Net spin moment per atom across crystals of space group F-43m: searching for a target value

The question is which of 9 crystals of space group F-43m has a net spin moment per atom of 0.209 μB, within 0.050 μB. The net spin moment per atom is calculated with LDA in GPAW, one candidate at a time. The density of states near the Fermi level of every candidate is available from previous calculations, listed below.

| candidate | DOS within 0.2 eV of the Fermi level (states/eV per atom) |
|---|---|
| Fe2CoGe | 0.54 |
| MnFeCoSi | 0.95 |
| CuAgRhRu | 1.63 |
| FeCoRhSi | 1.40 |
| MnCoRhGe | 0.41 |
| MnCoIrGe | 0.37 |
| FeCoRuSi | 0.64 |
| FeCoIrSi | 1.26 |
| TaMnAlPt | 0.93 |

Looking at earlier results for crystals of space group F-43m, the ones with a higher density of states near the Fermi level mostly show a smaller net spin moment per atom, so the density of states near the Fermi level serves as a guide in the choice.

For Fe2CoGe, the first one tried, the net spin moment per atom is 1.188 μB. That is too high, so the next candidate should have a higher density of states near the Fermi level: FeCoRhSi, with 1.40 states/eV per atom. It gives 1.097 μB. Too high. A higher density of states near the Fermi level should help, so CuAgRhRu is next, with a density of states near the Fermi level of 1.63 states/eV per atom, and it gives 0.000 μB. Here is where things stand after three runs: no match. The rule we searched by, together with what the runs gave, puts the density of states near the Fermi level of the wanted crystal somewhere from 1.40 states/eV per atom to 1.63 states/eV per atom. None of the remaining untried candidates sits in that range. Of everything computed, CuAgRhRu came nearest, with 0.000 μB.